This section searches 13 crystals that contain chlorine for a band gap of 3.4 eV, with a tolerance of 0.2 eV. Each candidate is calculated in turn with G0W0@PBE using ABINIT 10.8.3. The structures were taken from an earlier relaxation with r2SCAN.

For all candidates, the mean atomic mass is already available, as listed below.

```
candidate          mean atomic mass (u)
NaCl (rock salt)                   29.2
TlCl (rock salt)                  119.9
CaBrCl (Cmmm)                      51.8
Ba2TlPCl2 (P-6m2)                  96.8
MgCl2 (Pnnm)                       31.7
AgCl (rock salt)                   71.7
InCl (CsCl type)                   75.1
CaCl2 (Pnnm)                       37.0
K2ICl (P4/mmm)                     60.1
KICl2 (R-3m)                       59.2
RbICl2 (R-3m)                      70.8
K3I2Cl (P-3m1)                     67.8
SrCl2 (Pnnm)                       52.8
```

Within crystals that contain chlorine, earlier results link a higher mean atomic mass to a smaller value of band gap in most cases. The candidates are chosen accordingly.

The first candidate is CaBrCl, with a band gap of 7.7 eV. Because the result is too high, Ba2TlPCl2 is calculated next. Its mean atomic mass of 96.8 u is higher, and it yields 1.4 eV. The last two results, joined by a straight line, point to a mean atomic mass of about 82.5 u. InCl, with 75.1 u, is the closest remaining candidate and gives 2.1 eV. The result lies below the target. The search therefore moves to K2ICl, whose mean atomic mass is lower at 60.1 u, and obtains 6.6 eV. From a linear estimate, the target corresponds to a mean atomic mass of about 70.8 u. The search continues with RbICl2, whose mean atomic mass of 70.8 u is nearest, and obtains 4.3 eV. A linear estimate from the last two results puts the target near a mean atomic mass of 75.0 u. The nearest remaining candidate is AgCl (71.7 u), which yields 2.3 eV. No untried candidate has a mean atomic mass between 70.8 u and 71.7 u, which is the range that the guiding rule and the results so far indicate for the wanted crystal. The search therefore stops at this point. Its closest result was the value of 4.3 eV for RbICl2.